In this exercise, the biaxial strain in the (001) plane is varied until the density of BaSr2Ti3O9 (Cmmm) lies within 0.010 g/cm³ of 5.232 g/cm³. The density is calculated with MACE-MPA-0 in MACE 0.3.16. For this exercise, the available settings are limited to -1, 0, +1 and +2 %.

We start at 0 % and obtain 5.297 g/cm³. So far the result is too high, and it is known that stretching a crystal usually lowers its density. The search therefore continues with +1 % and obtains 5.229 g/cm³. With 5.229 g/cm³ at +1 %, the search is finished after two runs.